At which share of In replaced by Ga would the maximum zone-centre vibration frequency of InBPN (P3m1) come to 905.15 cm⁻¹, within 2.00 cm⁻¹? This was determined by PBE calculations in the unnamed code. Runs were possible only at the following settings: 0, 33.3, 66.7 and 100 %.

A first calculation was made at 66.7 %. The result was 862.83 cm⁻¹. As the value fell short of the target and one run could not show the direction, a second run was made at 100 %. It returned 857.78 cm⁻¹. As the result had moved away from the target, the direction was reversed and 0 % was tried. It gave 904.05 cm⁻¹. This met the tolerance, and no further runs were needed. In total, three runs were made.